Strain along [100] under uniaxial stress and the density of Y3Al2GaIn2N8 (Cm)

Calculations with r2SCAN in the unnamed code show at which strain along [100] under uniaxial stress the density of Y3Al2GaIn2N8 (Cm) comes to 6.33 g/cm³, within 0.01 g/cm³. Only the settings -2.4, -1.2, 0, +1.2 and +2.4 % are available for runs.

We start at 0 %. The result is 6.24 g/cm³. A value that is too low calls for a change of setting. Since stretching a crystal usually lowers its density, the change went toward -2.4 %. This gave 6.38 g/cm³.

A straight line through the last two runs reaches the target at about -1.5 %. The nearest available setting is -1.2 %. It gives 6.33 g/cm³. The result lies within the tolerance. No further runs are needed.